Out of 10 crystals that contain sulfur, we want the one with a maximum zone-centre phonon frequency without LO shift of 284 cm⁻¹, within 8 cm⁻¹. Candidates are calculated in turn with PET-OMat-S, using UPET. Listed below is the known mean atomic mass for each of the candidates.

| candidate | mean atomic mass (u) |
|---|---|
| CsCu3S2 (C2/m) | 64.61 |
| Mg4CdS5 (P3m1) | 36.99 |
| TlAgTeS (P1) | 117.98 |
| Pb4TeSe2S (Pmmm) | 143.30 |
| InAuS2 (I-42d) | 93.98 |
| Ba2MgS3 (P-3m1) | 65.86 |
| Pb3SeS2 (Immm) | 127.45 |
| Mg5TeSe2S2 (I-4m2) | 47.12 |
| Be2HgTe2S (P3m1) | 84.31 |
| Cs2BaTiS4 (P-3m1) | 72.41 |

For crystals that contain sulfur, earlier results point to a pattern: when the mean atomic mass is higher, the maximum zone-centre phonon frequency without LO shift is mostly lower. We choose candidates with that in mind. Starting with Pb3SeS2, we get 191 cm⁻¹. Below the target, so a lower mean atomic mass is next: Be2HgTe2S with 84.31 u. Result: 573 cm⁻¹. A straight line through the last two results puts the target at a mean atomic mass of about 116.95 u. The nearest remaining candidate is TlAgTeS, at 117.98 u, and it gives 239 cm⁻¹. Since that is too low, we choose InAuS2, with a lower mean atomic mass of 93.98 u, and obtain 290 cm⁻¹. So this crystal is the one we were looking for.